### Picking a crystal by its shear modulus from crystals of space group Pmmm

Among 9 crystals of space group Pmmm, we want one whose shear modulus comes to 32.44 GPa, within 2.00 GPa. The calculations use PET-OMat-S in UPET 0.3.1, one candidate at a time. Before we start, it helps to look at the volume per atom of each candidate. These values come from earlier calculations:

```
candidate      volume per atom (Å³)
MnCuPd2                      14.288
TiAlCoPt                     13.985
MnFe2Co                      11.181
CuPd3                        14.534
MnCoNi2Pd2Pt2                13.638
TaIrO4                       11.540
Ce4Cu2AuPd                   21.419
GaNi2Cu2Ag3                  14.066
NbV2WSi8                     13.583
```

We can use a trend seen in earlier results for crystals of space group Pmmm. Those with a larger volume per atom mostly have a lower shear modulus, which tells us where to look.

1. First we calculate MnCuPd2 and get a shear modulus of 48.63 GPa.
2. We are above the target, which points to a larger volume per atom. The next candidate is CuPd3, with a volume per atom of 14.534 Å³, and it gives 44.44 GPa.
3. Since the result is too high, the next candidate should have a larger volume per atom. We take Ce4Cu2AuPd (21.419 Å³) and get 23.16 GPa.

This search ends without finding the crystal we wanted. According to the results so far and the rule we used to choose candidates, its volume per atom should lie between 14.534 Å³ and 21.419 Å³. None of the untried candidates has a volume per atom in that range. Over all three runs, the closest result was the one for Ce4Cu2AuPd, at 23.16 GPa.